For Fe4CoNiPt2 (Cm), the biaxial strain in the (001) plane that gives a density of 12.51 g/cm³ within 0.01 g/cm³ is determined with PBEsol, using the unnamed code. Runs are restricted to -2.25, -1.5, -0.75 and 0 %.

The first run, at 0 %, gives 12.48 g/cm³. The value obtained so far is too low. Since stretching a crystal usually lowers its density, −1.5 % was run next, and 12.63 g/cm³ was obtained. Since the target falls between the values at −1.5 % and 0 %, the next run is made at −0.75 %, between them. It gives 12.55 g/cm³. 12.51 g/cm³ is bracketed by the results for −0.75 % and 0 %, two neighbouring settings, but neither result is within the tolerance, so no setting is found. The nearest result, 12.48 g/cm³, was obtained for 0 %. Interpolation along a straight line between the two gives about −0.32 %.